Calculations with PBEsol in the unnamed plane-wave code are used to find out at which biaxial strain in the (0001) plane the in-plane stress of La4Y2O9 (R3) equals 1.22 GPa, to within 0.30 GPa. No run can be made at settings other than -1, -0.5, +0.5 and +1 %.

A first run is made at +1 %. It gives 2.42 GPa.

Because more stretching needs more tensile stress, and the value so far is too high, the workflow moves to +0.5 %. This run gives 1.23 GPa.

This value matches 1.22 GPa within the tolerance, which ends the search.